This search looks for the pressure at which the density of YAlO3 (R-3) equals 4.865 g/cm³ within 0.010 g/cm³. Each run is a revPBE calculation in VASP. The workflow only runs at a fixed set of settings, so I can choose among 0, 2, 4 and 8 GPa and no other values.

The first run, at 0 GPa, gives 4.644 g/cm³.

So far the result has been too low. Pressure raises the density, which is why I chose 2 GPa for the next run. The result was 4.701 g/cm³.

Drawing a straight line through the last two points, I expect the target at about 7.8 GPa. The run at 8 GPa, the nearest setting, gives 4.862 g/cm³.

With that, the target is met and no further runs are needed.